PbF2 (fluorite): adjusting share of Pb replaced by Sr to reach a prescribed volume per atom

The aim is to find the share of Pb replaced by Sr at which the volume per atom of PbF2 (fluorite) reaches 16.22 Å³, within 0.05 Å³. This is determined by a series of PBEsol calculations in GPAW 26.7.0. Within this study, a crystal can be evaluated at 0, 25, 50, 75 and 100 % only.

A first calculation is made at 100 % and returns 15.96 Å³. The first run used the extreme setting, and the value it gave is too low. Only settings on one side of the range remain, so 50 % is tried next. It gives 16.49 Å³. According to a linear estimate based on the last two runs, the target should be met at about 75 %. At 75 %, the nearest setting that can be used, the result is 16.22 Å³. This agrees with the target of 16.22 Å³ within the tolerance, and the search ends after three runs.